Aim: among 9 crystals that contain zinc, find one with a minimum direct gap of 0.899 eV, within 0.070 eV. Candidates are calculated one by one with HSE06 in the unnamed code. The mean atomic mass of each candidate is already known and is listed below.

<table>
<tr><th>candidate</th><th>mean atomic mass (u)</th></tr>
<tr><td>Mg2ZnCdSe4 (I-42m)</td><td>67.8</td></tr>
<tr><td>Zn2GaAgSe4 (I-42m)</td><td>78.0</td></tr>
<tr><td>Mg2Zn3TeSe4 (R3m)</td><td>68.8</td></tr>
<tr><td>Li2ZnSiSe2S2 (C2)</td><td>41.2</td></tr>
<tr><td>ZnInAsSe (R3m)</td><td>83.5</td></tr>
<tr><td>ZnGaCuSe3 (Cm)</td><td>72.6</td></tr>
<tr><td>ZnGeSe3 (R-3)</td><td>75.0</td></tr>
<tr><td>Zn6SeS5 (P-62m)</td><td>52.6</td></tr>
<tr><td>Zn5Te2Se3 (R3m)</td><td>81.9</td></tr>
</table>

Among crystals that contain zinc, a higher mean atomic mass has mostly gone with a smaller minimum direct gap in earlier results. The search uses this as a guide, within crystals that contain zinc. For Mg2Zn3TeSe4, the first candidate, the minimum direct gap is 1.526 eV. Since the value is too high, Zn2GaAgSe4 is chosen for its higher mean atomic mass of 78.0 u. Its result is 1.782 eV. This breaks the rule of thumb, as Zn2GaAgSe4 lies further from the target. Mean atomic mass is not everything, so the search carries on. Since the value is too high, ZnInAsSe is chosen for its higher mean atomic mass of 83.5 u. Its result is 0.947 eV. This crystal is the one sought. The search is complete after three runs.